## Search over pressure for a chosen mean nearest-neighbour distance of Rh (fcc)

Calculations with r2SCAN in VASP were used to find at which pressure the mean nearest-neighbour distance of Rh (fcc) came to 2.6604 Å, within 0.0030 Å. Only the settings 0, 5, 10, 15 and 20 GPa were open to calculation.

A first calculation at 0 GPa yielded 2.6906 Å.

5 GPa was tried next and gave 2.6754 Å. It had been chosen because the value was too high and because pressure usually brings the atoms closer together.

From the last two runs, a linear estimate placed the target at roughly 9.9 GPa. The nearest setting available was 10 GPa, which gave 2.6616 Å.

This lay within the tolerance, and no further settings were tried.